Tuning TaNbV3Mn (R3m) to a chosen strain normal to the plane by varying the biaxial strain in the (0001) plane

This search asks which biaxial strain in the (0001) plane gives TaNbV3Mn (R3m) a strain normal to the plane of −2.1 %, within 0.2 %. The calculations are done with PBE in GPAW 26.7.0. Runs can be done at -2, -1, +1 and +2 %, but not at any setting in between or beyond.

At −2 %, the first result is 2.0 %. The current result is too high. Given that a crystal that is stretched in a plane usually gets thinner across it, the setting −1 % is the sensible next step, and it yields 1.0 %. From a straight line through the two latest results, the target should be reached at about +2.1 %. Running at +2 %, the nearest option, gives −2.0 %. With −2.0 % at +2 %, the target of −2.1 % is met after three runs.